This page records a search for the strain along [010] under uniaxial stress that brings the uniaxial stress of Al2Ga2InAs5 (Cm) to 1.725 GPa (tolerance 0.200 GPa), using PBE as implemented in GPAW. Calculations are available only at -2, -1, +1 and +2 %.

The first run, at +1 %, gives 0.931 GPa. The result up to this point is too low. Given that more stretching needs more tensile stress, the setting +2 % is taken next, and it gives 1.817 GPa. This agrees with the target of 1.725 GPa within the tolerance, and the search ends after two runs.